Take Si3Ge3N8 (R3). Which strain along [0001] under uniaxial stress gives it a volume per atom of 10.44 Å³, to within 0.02 Å³? We'll find out by running r2SCAN in VASP 6.6.1. The choices are -3, -1.5, 0, +1.5 and +3 %. Those are the only settings we can run.

Start with 0 %. It comes out at 10.40 Å³. So far the value is too low. We know that stretching a crystal usually gives it more volume. So the next setting is +3 %. It gives 10.59 Å³.

Now we've bracketed it. The answer is somewhere between 0 % and +3 %. Next run: +1.5 %. Result: 10.50 Å³. Look at 0 % and +1.5 %. They are next to each other, and 10.44 Å³ lies between their results. But neither is within the tolerance. 0 % is closer, with 10.40 Å³. If we join the two results with a straight line, we reach 10.44 Å³ at roughly +0.6 %.

Here is the full list of runs, in the order they were done.

```
strain (%)  volume per atom (Å³)
0                          10.40
3                          10.59
1.5                        10.50
```